Finding the share of Cd replaced by Mg at which CdO (zinc blende) reaches a target volume per atom

We seek the share of Cd replaced by Mg at which the volume per atom of CdO (zinc blende) reaches 13.930 Å³ within 0.200 Å³, using calculations with PBEsol in SIESTA 5.4.2. Calculations are available only at 0, 25, 50, 75 and 100 %.

A first run at 75 % gives 13.059 Å³. This falls short of the target, and a single point does not show which way to move. A run at 100 % gives 12.132 Å³.

From a straight line through the last two results, the target lies at about 52 %. We run at 50 %, the nearest setting available, and obtain 14.047 Å³. This is within tolerance of the target, and the search ends.

For reference, the complete sequence of runs is tabulated below.

| share replaced (%) | volume per atom (Å³) |
|---|---|
| 75 | 13.059 |
| 100 | 12.132 |
| 50 | 14.047 |